# Matching a required mean nearest-neighbour distance among crystals of space group Fm-3m

Among 13 crystals of space group Fm-3m, which one reaches a mean nearest-neighbour distance of 2.771 Å within 0.040 Å? vdW-DF-cx calculations in SIESTA 5.4.2 test one candidate at a time. For each candidate, the mean atomic mass is already available:

<table>
<tr><th>candidate</th><th>mean atomic mass (u)</th></tr>
<tr><td>K2NaRhF6</td><td>31.81</td></tr>
<tr><td>K2NiF6</td><td>27.88</td></tr>
<tr><td>Y6Tl2SiC</td><td>98.23</td></tr>
<tr><td>Ba2HfTiO6</td><td>59.70</td></tr>
<tr><td>BaSrNb2O6</td><td>50.68</td></tr>
<tr><td>Rb2AgPdF6</td><td>49.92</td></tr>
<tr><td>K3LaBr6</td><td>73.56</td></tr>
<tr><td>Cs2AgAsCl6</td><td>66.13</td></tr>
<tr><td>Cs2AgBiCl6</td><td>79.54</td></tr>
<tr><td>Li3Hg</td><td>55.35</td></tr>
<tr><td>K3LaCl6</td><td>46.89</td></tr>
<tr><td>Rb2TeI6</td><td>117.77</td></tr>
<tr><td>BaNb2PbO6</td><td>62.63</td></tr>
</table>

The search is guided by a trend seen in earlier results for crystals of space group Fm-3m: where the mean atomic mass is higher, the mean nearest-neighbour distance is mostly larger as well. First comes K2NaRhF6. Its mean nearest-neighbour distance is 2.206 Å. This is too low, so the next candidate has a higher mean atomic mass: Cs2AgAsCl6, at 66.13 u. It gives 2.772 Å. The result lies within the tolerance, so this crystal is the one sought. The search took two runs.